This entry searches 12 crystals that contain tantalum for one whose mean nearest-neighbour distance is 2.624 Å to within 0.020 Å. Candidates are calculated one after another with PET-OMat-S, using UPET 0.3.1. The mean atomic mass of every candidate is already known and is listed below.

```
candidate   structure  mean atomic mass (u)
MgTaNbO6      P-42_1m                  43.8
TaW7N8           Fmm2                  98.7
TaAlAgRu        I-4m2                 104.2
TiTaN2         P4/mmm                  64.2
TaNb3P4          Pmm2                  72.9
Ti2TaC3         P-3m1                  52.1
Ta4Co2WMo      P4/nmm                 140.2
TaW6             C2/m                 183.4
Ta6ZnBeGa2       Amm2                 130.0
TaW4N5          P-6m2                  98.6
TaNb3PN3           Pm                  66.6
TaWCN            Pmm2                  97.7
```

Among crystals that contain tantalum, a higher mean atomic mass has generally gone together with a larger mean nearest-neighbour distance in earlier results, which helps to decide which candidate to try. The first candidate is TiTaN2, with a calculated mean nearest-neighbour distance of 2.166 Å. To bring the result up, a crystal with a higher mean atomic mass is needed, and Ta6ZnBeGa2, with a mean atomic mass of 130.0 u, gives 2.517 Å. By a linear estimate from the last two results, the target corresponds to a mean atomic mass near 150.1 u. The closest remaining candidate is Ta4Co2WMo (140.2 u), which yields 2.734 Å. The search ends here without a match. Taken together, the results so far and the rule that guided the search place the mean atomic mass of the wanted crystal between 130.0 u and 140.2 u, yet none of the untried candidates falls in that range. The closest value found was that of Ta6ZnBeGa2, at 2.517 Å.